The question was which of 13 crystals that contain germanium had a volume per atom of 16.0 Å³, within 0.6 Å³. The volume per atom was calculated with PBE in VASP 6.6.1, one candidate at a time.

The table below lists the mean atomic mass of the candidates, which was known before the search began.

| candidate | mean atomic mass (u) |
|---|---|
| GeSn2O3 (P6/mmm) | 60 |
| ZrPd3Ge2 (Cmmm) | 93 |
| PdGe (Cmmm) | 90 |
| SiGe7 (P-4m2) | 67 |
| LiGeBr3 (cubic perovskite) | 64 |
| Zn2GeN3 (P6/mmm) | 41 |
| Tm2GeF2 (P1) | 90 |
| Zn2GeN2 (P-3m1) | 46 |
| Ge3S (Pm-3n) | 62 |
| GeBiBr5 (P4/mmm) | 97 |
| Ge2N (P6_3/mmc) | 53 |
| In2Ge2O3 (Immm) | 60 |
| MgGe2N3 (P3m1) | 35 |

Previous results had indicated that, among crystals that contain germanium, a higher mean atomic mass usually meant a larger volume per atom, and candidates were chosen with this in view.

The first crystal calculated was MgGe2N3. Its volume per atom came out at 12.8 Å³.

The result fell short of the target, and a candidate with a higher mean atomic mass was chosen, Zn2GeN2 at 46 u. This gave 12.7 Å³.

With Zn2GeN2, the search moved away from the target, contrary to the rule of thumb. The mean atomic mass clearly did not account for everything, and the search continued. Since the result was too low, the search moved to GeSn2O3, a crystal with a higher mean atomic mass of 60 u. Its value was 16.0 Å³.

This crystal matched the target, and the search was complete after three runs.